Which of the crystals that contain zinc has the wanted elastic constant C13

The aim is to find, among 12 crystals that contain zinc, one with an elastic constant C13 of 103 GPa, within a tolerance of 3 GPa. The calculations use PBE+D3(BJ) in SIESTA 5.4.2 and are done one candidate at a time. The mean nearest-neighbour distance of each candidate is known from earlier calculations and is listed below.

```
candidate,structure,mean nearest-neighbour distance (Å)
ZnSiN2,R-3m,1.99
ZnCdHgS3,P3m1,2.45
MgZnCdHgTe4,I-4,2.72
ZnSe,wurtzite,2.47
MgZnHg2Te4,I-4,2.73
ZnHgTeSe,P3m1,2.57
ZnHgS2,P3m1,2.40
ZnCdHgSe3,P3m1,2.58
MgZnO2,I-42d,1.96
Ba3ZnP2S,P4/mmm,2.74
CdZnS2,P3m1,2.40
ZnCdSe2,P3m1,2.52
```

We rely on a trend seen in earlier results for crystals that contain zinc. Those with a larger mean nearest-neighbour distance mostly have a lower elastic constant C13.

Starting with MgZnO2, we obtain 122 GPa. The value is too high, which points to a larger mean nearest-neighbour distance. The next choice, ZnSiN2 at 1.99 Å, yields 102 GPa. This crystal is the one the search was for. It took two runs to find it.